Selection of a crystal with a given longitudinal speed of sound from a set of crystals that contain oxygen

The task is to identify which of 11 crystals that contain oxygen has a longitudinal speed of sound of 5.6 km/s within 0.1 km/s. Candidates are calculated one after another with PET-OMAD-S, using UPET.

Values of volume per atom from earlier calculations are given below for all candidates.

| candidate | volume per atom (Å³) |
|---|---|
| HfO2 (P2_1/c) | 11.329 |
| V4AgBiO12 (P-1) | 14.874 |
| HfGeO4 (I4_1md) | 10.937 |
| Ba2ZnWO6 (Fm-3m) | 13.272 |
| CaSnO3 (cubic perovskite) | 12.989 |
| HfMoCO (P3m1) | 11.143 |
| HfTiW2O8 (Pmma) | 11.307 |
| V2GaBiO8 (P-1) | 11.402 |
| Li2NbVO6 (R3) | 9.927 |
| Mg2Pt3O8 (P6_3mc) | 11.328 |
| PdIrO2 (R-3m) | 12.429 |

The choice of the next candidate was guided by earlier results for crystals that contain oxygen, according to which the longitudinal speed of sound mostly falls as the volume per atom rises.

Starting with PdIrO2, a value of 4.9 km/s is obtained. With the result below the target, HfO2 is selected next for its smaller volume per atom of 11.329 Å³. This yields 5.6 km/s. As this value lies within the tolerance of the target, the search among the crystals was concluded with this candidate.